## Finding the biaxial strain in the (0001) plane that sets the density of K3Mo2Cl9 (P6_3/mmc)

For K3Mo2Cl9 (P6_3/mmc), the biaxial strain in the (0001) plane is changed until the density is 2.507 g/cm³, within 0.007 g/cm³. All runs are done with PBE in VASP. Only the values 0, +1.2, +2.4 and +3.6 % can be sampled in the calculations.

The search begins at +1.2 %, which gives 2.605 g/cm³. The last value was too high. It is known that stretching a crystal usually lowers its density. This points to +2.4 % as the next setting. The run gave 2.557 g/cm³. From a straight line through the last two points, the target lies at about +3.6 %. The run at +3.6 % gives 2.507 g/cm³. This result lies close enough to the target of 2.507 g/cm³. The search stops after three runs.